In this part I wanted to find out which of 8 films that contain chlorine has an ionisation energy of 6.94 eV, within 0.06 eV. I calculated the ionisation energy for one candidate at a time with PBE+D3(BJ) in SIESTA 5.4.2.

The following table shows the mean nearest-neighbour distance of the candidates, as known from earlier calculations.

```
candidate       crystal structure                    film  mean nearest-neighbour distance (Å)
Rb2KCl3(110)                    –  8 Å, Rb at the surface                                 3.31
K3BrCl2(001)                 Immm                   6.9 Å                                 3.17
RbLaCl4(11-20)               R-3m                   7.6 Å                                 2.88
CsGeBr2Cl(010)                 Cm                   4.0 Å                                 2.73
KNa2Cl3(110)                    –  8 Å, Na at the surface                                 3.06
KCl(110)                        –   8 Å, K at the surface                                 3.25
LiCl(001)               rock salt                  10.1 Å                                 2.49
Ag2BrCl(11-20)               R-3m                   5.9 Å                                 2.77
```

For films that contain chlorine, earlier results suggest that the ionisation energy is mostly lower when the mean nearest-neighbour distance is larger. I used this rule to pick candidates. I began the search with KNa2Cl3(110) and obtained 5.85 eV. The value was too low. I therefore picked CsGeBr2Cl(010), with a smaller mean nearest-neighbour distance of 2.73 Å, and got 5.73 eV. The result of CsGeBr2Cl(010) went against the trend I had assumed, which means the mean nearest-neighbour distance does not explain everything. I continued with the remaining candidates. Because the result was too low, I looked for a smaller mean nearest-neighbour distance and chose LiCl(001) at 2.49 Å. I got 6.98 eV. I took this crystal as the answer, having made three runs.